Si2GeN4 (Cc): which biaxial strain in the (001) plane gives a band gap of 3.399 eV, to within 0.010 eV? Calculations with PBEsol+D3(BJ) in SIESTA should answer this. Structures were relaxed beforehand with PBEsol. Only -2, -1, 0, +1 and +2 % can be run, and nothing else is available.

Began at 0 % and got 3.271 eV. Result below target, direction not yet known. A further run at -2 % gives 3.393 eV. That meets the target of 3.399 eV within tolerance. No further runs needed.